We ask which of 11 crystals of space group I-42d has a basal-plane lattice thermal conductivity at 300 K of 4.8 W/(m K), within 1.0 W/(m K). The basal-plane lattice thermal conductivity at 300 K is calculated with PBEsol in VASP, one candidate at a time.

The transverse speed of sound of every candidate is already known from earlier calculations and is collected below.

| candidate | transverse speed of sound (km/s) |
|---|---|
| GaInN2 | 3.369 |
| ZnBeS2 | 3.709 |
| AgBO2 | 3.499 |
| MgGeP2 | 3.172 |
| ZnGeAs2 | 2.739 |
| NaPN2 | 5.219 |
| ScInN2 | 2.889 |
| SnS2 | 1.401 |
| SiS2 | 2.869 |
| ZnSnP2 | 2.980 |
| SiSe2 | 1.946 |

The choice of candidates is guided by earlier results for crystals of space group I-42d, in which a higher transverse speed of sound usually came with a higher basal-plane lattice thermal conductivity at 300 K.

For ScInN2, the first candidate, the calculated basal-plane lattice thermal conductivity at 300 K is 31.1 W/(m K). As the value is too high, the next candidate should have a lower transverse speed of sound. For SnS2, with 1.401 km/s, the calculation gives 1.0 W/(m K). Fitting a straight line to the last two results places the target at a transverse speed of sound of about 1.589 km/s. Among those left, SiSe2 with 1.946 km/s comes closest, and the calculation returns 4.5 W/(m K). Since this result falls within the tolerance, this is the crystal that was sought, found after three runs.